# Setting the pressure to match a wanted density for Nb2AlC (P6_3/mmc)

This search looks for the pressure that brings the density of Nb2AlC (P6_3/mmc) to 6.735 g/cm³ within 0.010 g/cm³, using GPAW with PBEsol. You can choose from 0, 2, 4 and 6 GPa. Other settings cannot be run.

Our first setting is 0 GPa, which gives 6.537 g/cm³. So far the value is too low, and pressure raises the density. That points to 4 GPa as the next setting, and it gives 6.673 g/cm³. Drawing a straight line through the last two points puts the target near 5.8 GPa. We run at 6 GPa, the closest setting we can use, and get 6.738 g/cm³. This is within the tolerance of the target, so the search stops here.